This memo sets out a search among 14 crystals of space group R-3c for a static permittivity of 4.83 within 0.90, calculating one candidate at a time with PBE in VASP.

Earlier calculations give the following values of band gap for the candidates.

```
candidate,band gap (eV)
Al2O3,5.853
GaBO3,3.774
Cs4PbBr6,3.906
Sc2O3,4.139
AlCl3,3.204
ScF3,6.098
CdSiO3,2.397
AlBO3,5.822
AlF3,7.558
MgCO3,4.969
GaF3,4.623
LaAlO3,4.036
LiNO3,3.002
LaGaO3,3.327
```

The selection draws on earlier results for crystals of space group R-3c, in which a larger band gap has mostly been accompanied by a lower static permittivity.

1. We began with GaF3, which gives 6.78.
2. The value exceeds the target. We therefore moved to MgCO3, whose band gap is larger at 4.969 eV, and obtained 7.03.
3. MgCO3 went the wrong way, against the expected trend. Evidently the band gap does not decide the matter alone. Being too high, this points towards a larger band gap. The candidate AlBO3, with a band gap of 5.822 eV, gives 8.83.
4. The result for AlBO3 does not follow the trend with band gap, so the band gap is clearly not all that counts. Since the value is too high, the search moves to a larger band gap and takes ScF3 (6.098 eV), which yields 8.38.
5. The value exceeds the target. We therefore moved to AlF3, whose band gap is larger at 7.558 eV, and obtained 4.98.

This is the crystal sought, and the search ends after five runs.